A screen of crystals of space group P2_1/c for a desired mean nearest-neighbour distance

The aim is to identify, among 16 crystals of space group P2_1/c, one with a mean nearest-neighbour distance of 1.888 Å within 0.030 Å, and to this end the candidates are calculated one at a time with r2SCAN in the unnamed plane-wave code. The mean atomic mass of each candidate is already known and is listed in the table below.

```
candidate	mean atomic mass (u)
Li2SeO4	22.41
NbVSe4	76.62
IrSnSe	129.97
LiAgF4	31.80
CoAs2	69.59
K6Si2O7	26.85
HfS2	80.87
MgInPO5	31.26
La2ScInO6	53.36
ScAl2GaO6	26.46
ZrGeO4	37.98
NaSb	72.38
Ag2SO3	49.30
I2O5	47.69
LiCoF4	23.64
NiPtAs4	92.24
```

Previous results for crystals of space group P2_1/c suggest a common trend: where the mean atomic mass is higher, the mean nearest-neighbour distance is mostly larger as well, and the search draws on this. The search opens with HfS2, for which the mean nearest-neighbour distance comes to 2.536 Å. The result is too high, so a candidate with a lower mean atomic mass is needed, and MgInPO5, at 31.26 u, gives 1.699 Å. From a straight line through the last two results, the target should correspond to a mean atomic mass of roughly 42.46 u, and the nearest remaining candidate, ZrGeO4 with 37.98 u, gives 1.919 Å. A straight line through the last two results puts the target at a mean atomic mass of about 37.03 u. Among the remaining candidates, LiAgF4 comes nearest, with 31.80 u, and it gives 1.907 Å. This crystal is therefore the one that was sought, and the search ends here.